Sought: the pressure that gives NiSi3P4 (I-42m) a mean nearest-neighbour distance of 2.177 Å ± 0.002 Å. Method: PBE. Program: VASP. Calculations are available only at 0, 2, 4 and 6 GPa.

The search begins at 0 GPa with a result of 2.212 Å.

The result is too high. The next setting, 2 GPa, was taken on the side indicated by the fact that pressure usually brings the atoms closer together. It gave 2.200 Å.

A straight line through the last two results puts the target near 5.8 GPa. At 6 GPa, the nearest setting available, the value is 2.177 Å.

This is within the tolerance of the target, and the search ends.

The following table lists all runs, ordered by time of execution.

| pressure (GPa) | mean nearest-neighbour distance (Å) |
|---|---|
| 0 | 2.212 |
| 2 | 2.200 |
| 6 | 2.177 |